**Band gap of CsInO2 (P6_3/mmc) as a function of pressure**

Goal: find the pressure at which the band gap of CsInO2 (P6_3/mmc) reaches 2.487 eV, within 0.030 eV. Calculations with LDA in GPAW are used to answer this. Runs can be done at 0, 4, 8 and 16 GPa only.

First run at 0 GPa: 2.314 eV. Undershoot on run one, taken at the limit of the settings. Moving inward to 4 GPa, the value is 2.482 eV. That is within tolerance, so the search stops here.